Choosing one of the crystals of space group F-43m by its density of states near the Fermi level

In this part I wanted to find out which of 13 crystals of space group F-43m has a density of states near the Fermi level of 0.419 states/eV per atom, within 0.030 states/eV per atom. I calculated the density of states near the Fermi level for one candidate at a time with LAK in VASP. Before calculating anything, I listed the known mean atomic mass of every candidate.

```
candidate  mean atomic mass (u)
Li2AlPd                    36.8
Li2GaAu                    70.1
NbRuMo2                    96.5
TaNbW2                    160.4
Li2AuGe                    70.9
Li2GaIr                    69.0
Li2AuSn                    82.4
KLaTiNbO6                  41.5
TiNbMo2                    83.2
Fe2NiSn                    72.3
TaRuW2                    162.4
Fe2PtSn                   106.4
Li2GaPt                    69.7
```

Earlier results for crystals of space group F-43m show that those with a higher mean atomic mass mostly have a higher density of states near the Fermi level. I used this to guide my choice.

1. I started with TaNbW2, which gave 0.768 states/eV per atom.
2. To bring the result down, I went to Fe2PtSn, which has a lower mean atomic mass (106.4 u). Its result was 0.399 states/eV per atom.

That meets the target of 0.419 states/eV per atom within the tolerance, so this is the crystal I wanted, found after two runs.